For Na4Br3Cl (Pm-3m), we want the biaxial strain in the (001) plane at which its band gap equals 5.238 eV within 0.008 eV. Runs with r2SCAN in GPAW 26.7.0 settle this. Calculations were possible only at -1, 0, +1 and +2 %.

Starting with +2 %, we get 5.071 eV. Because the starting setting was already at the edge of the range, a result that is too low leaves the search with only one direction to move in. Trying +1 % next gives 5.129 eV.

The straight line through the last two points meets the target at roughly -0.9 %. At -1 %, the closest available setting, the result is 5.238 eV. That is close enough to the target of 5.238 eV, and the search stops after three runs.